Our aim was to find a candidate among 12 crystals of three elements with a transverse speed of sound within 0.1 km/s of 3.0 km/s. The calculations were done one crystal at a time in MACE with MACE-MPA-0. Here is the mean atomic mass of each candidate, which is known before the search starts.

| candidate | structure | mean atomic mass (u) |
|---|---|---|
| AlCuAg | P3m1 | 66.1 |
| Ta2NbCo9 | R3m | 82.1 |
| TaNb7P8 | Fmm2 | 67.4 |
| Mg6TeS5 | P3m1 | 36.1 |
| TaPt4Ge | P-6m2 | 172.3 |
| PdPtSi | half-Heusler | 109.9 |
| Hf2SiN4 | Imma | 63.0 |
| Fe2CoNi9 | Cmmm | 58.2 |
| Y3InO6 | Pc | 47.8 |
| Ga3InSb4 | P-43m | 101.4 |
| KGaO2 | R-3m | 35.2 |
| Co5NiIr2 | C2/m | 92.2 |

To pick candidates, we used a trend from earlier results for crystals of three elements. There, a higher mean atomic mass mostly comes with a lower transverse speed of sound. The first candidate is Y3InO6, and its transverse speed of sound comes out as 3.2 km/s. Since this is too high, the next candidate should have a higher mean atomic mass. We chose Fe2CoNi9 (58.2 u) and got 3.5 km/s. For Fe2CoNi9, the result moved away from the target, against the rule of thumb, so the mean atomic mass is not all that counts. We carried on with the search. Since the value is too high, the next candidate should have a higher mean atomic mass. We choose Ta2NbCo9 (82.1 u), which gives 3.0 km/s. That is close enough, so this is the one.